This search looked among 12 crystals that contain aluminium for one with a Fermi velocity of 6.733 ×10⁵ m/s, within 0.300 ×10⁵ m/s, calculating one candidate after another with PBEsol in PySCF 2.15.1. Before these calculations, the structures had been relaxed with PBE. The mean atomic mass of each candidate was already known and is listed below.

```json
[
  {"candidate": "Al2CoPt (Heusler)", "mean atomic mass (u)": 76.99},
  {"candidate": "AlCuO2 (P3m1)", "mean atomic mass (u)": 30.63},
  {"candidate": "TaAlRu2 (P4/mmm)", "mean atomic mass (u)": 102.52},
  {"candidate": "TaAlCoRu (P4mm)", "mean atomic mass (u)": 91.98},
  {"candidate": "Al2Ir (P4/mmm)", "mean atomic mass (u)": 82.06},
  {"candidate": "Al2PtIr (P4/mmm)", "mean atomic mass (u)": 110.32},
  {"candidate": "ZnCrAlFe (P4mm)", "mean atomic mass (u)": 50.05},
  {"candidate": "Al2CoRu (Heusler)", "mean atomic mass (u)": 53.49},
  {"candidate": "AlCuO2 (P4mm)", "mean atomic mass (u)": 30.63},
  {"candidate": "AlRu (CsCl type)", "mean atomic mass (u)": 64.03},
  {"candidate": "Al2CoCu (Heusler)", "mean atomic mass (u)": 44.11},
  {"candidate": "Al2CoNi (Heusler)", "mean atomic mass (u)": 42.90}
]
```

Among crystals that contain aluminium, earlier results had shown that the Fermi velocity was mostly higher where the mean atomic mass was higher. The candidates were picked with this in mind.

The search began with AlRu, which gave 5.584 ×10⁵ m/s. Too low, so the search moved to a higher mean atomic mass, choosing Al2CoPt at 76.99 u. It gave 6.904 ×10⁵ m/s. Its result matched 6.733 ×10⁵ m/s within the tolerance, which made it the crystal looked for.